## NbN (WC type): mean nearest-neighbour distance as a function of thickness of a film with (11-20) faces

This entry seeks the thickness of a film with (11-20) faces at which NbN (WC type) has a mean nearest-neighbour distance of 2.186 Å. A deviation of 0.003 Å is accepted. The runs use MACE-MPA-0 in MACE. The permitted settings are 5.8, 8.8, 11.7 and 14.6 Å. Runs at other settings are not possible.

A first calculation at 5.8 Å yields 2.119 Å. The first setting tried was the outermost one available. The value it produced was too low. Only one direction is left open. The next run uses 8.8 Å and returns 2.154 Å. The direction was right, the step too short. A run at 11.7 Å goes further. The result is 2.173 Å. The value moved toward the target without reaching it. The next setting is 14.6 Å. It yields 2.186 Å. This lies within the tolerance, and the search ends.

The table below lists all runs in the order in which they were made.

```
thickness (Å)	mean nearest-neighbour distance (Å)
5.8	2.119
8.8	2.154
11.7	2.173
14.6	2.186
```